To find which of 8 sheets that contain sulfur reaches an interlayer binding energy of 0.187 J/m² (within 0.008 J/m²), candidates were run one by one with PET-OMat-S+D3(BJ) in UPET 0.3.1.

Known values of the layer spacing, from earlier calculations, are as follows.

\begin{tabular}{lrr}
\hline
candidate & form & layer spacing (Å) \\
\hline
Bi2Se2S & turned 180°, Se over Bi & 9.5475 \\
GeSeS & turned 180°, S over Ge & 5.9302 \\
WS2 & parallel, S over S & 6.6044 \\
GaInS2 & turned 180°, S over S & 8.5334 \\
SiS2 & turned 180°, S over a deeper S & 5.7930 \\
PtSeS & turned 180°, Se over Se & 5.1432 \\
InS & turned 180°, S over a hollow & 7.9978 \\
Bi2S3 & turned 180°, S over S & 10.1311 \\
\hline
\end{tabular}

Guided by earlier results for sheets that contain sulfur, where a larger layer spacing mostly came with a lower interlayer binding energy, the search picks candidates accordingly.

A first calculation for SiS2 returns 0.315 J/m².

Too high. Moving to a larger layer spacing, the next candidate is GaInS2 (8.5334 Å), which gives 0.189 J/m².

Since this crystal fits, the search stops after two runs.